The task is to identify which of 11 crystals that contain oxygen reaches a mean nearest-neighbour distance of 1.630 Å within 0.010 Å. Calculations with SevenNet-l3i5 in SevenNet 0.13.0 treat one candidate at a time. The table below lists each candidate together with its mean atomic mass, which is known beforehand.

| candidate | mean atomic mass (u) |
|---|---|
| KNbO3 (P4mm) | 36.00 |
| SrZrTiPbO6 (F-43m) | 52.99 |
| La3Ti2N3O4 (I-4m2) | 51.54 |
| GaCd4CuO6 (P2/m) | 56.58 |
| VAlCu4O8 (P2/m) | 32.86 |
| ZrNb2Pb3O9 (P4/mmm) | 69.51 |
| TiSi3O8 (R3m) | 21.68 |
| NaFeO2 (R-3m) | 27.71 |
| KNaTa2O6 (Pmm2) | 52.00 |
| Ba2HfCrO6 (P4/mmm) | 60.11 |
| BaSrTiSnO6 (F-43m) | 48.75 |

For crystals that contain oxygen, earlier results indicate that the mean atomic mass and the mean nearest-neighbour distance mostly rise together: a higher mean atomic mass tends to accompany a larger mean nearest-neighbour distance. The choice of candidates follows this.

Starting with Ba2HfCrO6, the mean nearest-neighbour distance is found to be 2.178 Å.

Too high a value calls for a lower mean atomic mass, so TiSi3O8 (21.68 u) follows. It gives 1.636 Å.

This is the crystal that was looked for, and the search ends.